The aim here is to find the share of Ca replaced by Zn that gives Ca3BN3 (P4/mmm) a volume per atom of 14.864 Å³, within 0.200 Å³. I ran the calculations with PBE in VASP 6.6.1. The settings are limited to 0, 33.3, 50, 83.3 and 100 %, so any run has to use one of them.

My first run was at 100 %. It gave 10.742 Å³. My first run used a setting at one end of the available range, and its value was already too low. That left only the settings on one side, so I ran 83.3 % next, which gave 11.518 Å³. The last two runs put the target at about 11 % on a straight line. At 0 %, the nearest available setting, I got 14.882 Å³. Since this lies within the tolerance, no further runs were needed. The search took three runs in total.